Which of 14 crystals that contain calcium has a band gap of 7.00 eV, within 0.20 eV? The band gap is calculated one candidate at a time with r2SCAN in GPAW 26.7.0. Before these calculations, all structures had been relaxed with PBE.

The table below gives the known mean atomic mass for each candidate.

| candidate | structure | mean atomic mass (u) |
|---|---|---|
| CaLiAlAs2 | Pmmm | 44.77 |
| CaMg3F8 | Pm-3m | 22.08 |
| CaAl2Ge2 | P-3m1 | 47.86 |
| CaAlAgAs2 | Pmmm | 64.95 |
| Ca2ZrHfS6 | R3 | 54.22 |
| CaZrGa2Pb2 | Amm2 | 114.19 |
| Ca2ScTaO6 | Pmm2 | 40.21 |
| CaHfMoO6 | F-43m | 45.61 |
| CaTiO3 | P4mm | 27.19 |
| CaTiO3 | R3m | 27.19 |
| CaGe | Cmcm | 56.35 |
| CaGa5 | F-43m | 64.78 |
| CaHfS3 | R32 | 62.95 |
| BaCaZr2O6 | P4/mmm | 45.59 |

Earlier results for crystals that contain calcium show that those with a higher mean atomic mass mostly have a smaller band gap. This guides the choice.

First candidate: BaCaZr2O6. Result: 3.77 eV.

The result falls short of the target. We move to CaMg3F8, with a lower mean atomic mass of 22.08 u, and get 6.95 eV.

This crystal matches the target. No further candidates are needed.